For Cu (fcc), the aim is to find the share of Cu replaced by Co at which the shear modulus becomes 106.50 GPa, within 3.00 GPa. This was done with MACE-MPA-0, using MACE 0.3.16. I should say that runs are possible at 0, 25, 50, 75 and 100 % and at nothing in between.

The first run, at 0 %, gave 45.75 GPa.

The first run was at one end of the available settings, and its result came out too low. That leaves only the settings on one side, so the next run used 25 %, which gives 56.54 GPa.

That step went the right way but not far enough, so the next run was at 50 %, further on. It gave 69.83 GPa.

Since the last step helped but didn't go far enough, I continued to 75 %. The result was 88.85 GPa.

Going by a straight line through the last two points, the target should be reached near 98 %. The nearest available setting, 100 %, gave 105.51 GPa.

That meets the target within the tolerance, so there was no need to go further. In all, the search used five runs.